## The pressure at which In (I4/mmm) attains a specified lattice parameter c

At which pressure does the lattice parameter c of In (I4/mmm) reach 4.4894 Å, within 0.0030 Å? This is determined here through WC calculations in SIESTA 5.4.2. The runs were restricted to 0, 0.5, 1 and 2 GPa, and no other settings can be evaluated.

Starting at 1 GPa, the value obtained is 4.4814 Å. At this stage the result is too low. It is known that pressure usually shortens the lattice parameters. The search therefore moves to 0 GPa, where the value is 4.5037 Å. A straight line through the last two runs reaches the target at about 0.64 GPa. The nearest available setting, 0.5 GPa, gives 4.4939 Å. No available setting meets the tolerance. The target of 4.4894 Å lies between the results for 0.5 GPa and 1 GPa, which are neighbouring settings, yet neither result is close enough. The nearest is 0.5 GPa, with 4.4939 Å. Linear interpolation between the two results reaches the target at about 0.68 GPa.